### How we picked a crystal by its elastic constant C44 from crystals of space group F-43m that contain magnesium

The question was which of 14 crystals of space group F-43m that contain magnesium had an elastic constant C44 of 23 GPa, within 4 GPa. We calculated the elastic constant C44 one candidate at a time, with MACE-MPA-0 in MACE.

Here is the formation energy for each candidate, as known from earlier calculations.

```
candidate  formation energy (eV/atom)
MgZnAl4S8                      -1.104
MgSc4CdO8                      -3.192
MgZnIn4O8                      -1.846
Mg4TiSnO8                      -2.690
Mg4HfSiO8                      -2.978
CaLaMg4                        -0.110
MgZnAl4O8                      -2.956
CaNdMg4                        -0.092
Mg4SiGeO8                      -2.685
Mg4TiSiO8                      -2.949
Mg4SiSnO8                      -2.615
Mg4SiPbO8                      -2.444
Mg2InPd                        -0.357
MgIn4CdO8                      -1.807
```

Among crystals of space group F-43m that contain magnesium, earlier results showed a higher formation energy mostly going with a lower elastic constant C44, and that guided which candidate we picked.

The search began with Mg4SiGeO8, at 113 GPa. The value was too high. Next came CaNdMg4, a crystal with a higher formation energy (-0.092 eV/atom), and it gave 23 GPa. That matched 23 GPa, which made this the crystal we had been after.